A density of 6.806 g/cm³, within 0.200 g/cm³, is the target for a search among 8 crystals of space group P6_3/mmc that contain nitrogen. The calculations use r2SCAN-L in VASP 6.6.1, one candidate after another.

The mean atomic mass of each candidate is already known:

| candidate | mean atomic mass (u) |
|---|---|
| Ti2AlN | 34.2 |
| Hf2AlN | 99.5 |
| Nb2AlN | 56.7 |
| MoN | 55.0 |
| MgMoN2 | 37.1 |
| Ti2GaN | 44.9 |
| MgCrN2 | 26.1 |
| Ti2SiN | 34.5 |

For crystals of space group P6_3/mmc that contain nitrogen, earlier results link a higher mean atomic mass to a higher density in most cases. The choice of the next candidate follows this trend. The search starts with Ti2SiN, which gives 4.658 g/cm³. Since the value lies below the target, Nb2AlN is chosen next for its higher mean atomic mass of 56.7 u. It yields 6.749 g/cm³. This crystal meets the target of 6.806 g/cm³ within the tolerance and is the one that was looked for.